The question is what pressure brings the maximum zone-centre phonon frequency without LO shift of Cd2AsCl (P3m1) to 220 cm⁻¹, give or take 1 cm⁻¹. It is settled by PBEsol calculations in GPAW. Calculations are limited to 0, 1.5, 3, 4.5 and 6 GPa.

A first run is made at 0 GPa. It gives 210 cm⁻¹.

Since the first run sat at the edge of the available settings and its value was too low, the remaining settings all lie on one side. Of these, 1.5 GPa is tried next and gives 217 cm⁻¹.

The step was in the right direction but fell short. A run at 3 GPa gives 220 cm⁻¹.

That is within the tolerance, so the search ends here.